### Tuning the density of Mg2Zn3O5 (Imm2) through the share of Zn replaced by Cd

For Mg2Zn3O5 (Imm2), we search for the share of Zn replaced by Cd that gives a density of 4.71 g/cm³, within 0.07 g/cm³, using r2SCAN as implemented in VASP. We compute this quantity only at 0, 33.3, 66.7 and 100 %.

The search begins at 33.3 %, which yields 4.90 g/cm³. A second run at 0 % gives 4.56 g/cm³. It is needed because the first value is too high and one run does not show which way to move. The search ends without a match. Setting 0 % gives the closest result, 4.56 g/cm³, while the target of 4.71 g/cm³ falls between the values for 0 % and 33.3 %. Interpolating linearly, we estimate that the target corresponds to about 15 %.